At which biaxial strain in the (0001) plane does the volume per atom of ScFeBi2O6 (R3) reach 13.338 Å³, to within 0.040 Å³? Calculations with SevenNet-0 in SevenNet can answer that. Here the choice is restricted: a run can be set up at -2, -1, 0, +1 and +2 %, but nowhere else.

The search opens at +1 %, with a result of 13.635 Å³.
It is well established that stretching a crystal usually gives it more volume. Given that the current value is too high, -1 % is the natural next choice, and it yields 13.266 Å³.
The runs at -1 % and +1 % enclose the target, so the search moves to 0 %, between them, where the value is 13.448 Å³.
Here the search comes up empty. Results for the neighbouring settings -1 % and 0 % enclose the target of 13.338 Å³, but both miss the tolerance. Closest is -1 %, at 13.266 Å³, and a straight line between the two results meets the target near -0.6 %.